**Al5Sb3Te3 (Pmm2): the biaxial strain in the (001) plane for a given mean nearest-neighbour distance**

At which biaxial strain in the (001) plane does the mean nearest-neighbour distance of Al5Sb3Te3 (Pmm2) reach 2.6366 Å, within 0.0004 Å? Calculations with r2SCAN in VASP answer this. Results can be obtained at 0, +0.5, +1 and +1.5 % only.

The first run is at 0 % and gives 2.6306 Å. So far the value is too low. It is known that stretching a crystal usually moves its atoms apart. This points to +1 % as the next setting. The result is 2.6365 Å. This is within the tolerance of the target. The search ends with two runs in total.